For TiGe3O8 (C2/m), the biaxial strain in the (010) plane giving a volume per atom of 9.65 Å³ within 0.02 Å³ is located by calculations with PET-OMAD-S+D3(BJ) in UPET. Calculations are available only at the following settings: -1, 0, +1 and +2 %.

The search starts at -1 %, with a result of 9.40 Å³. It is known that stretching a crystal usually gives it more volume. As the value was too low, the search moved to +1 %, and the result was 9.65 Å³. The deviation from the target is within the tolerance. The search therefore ends.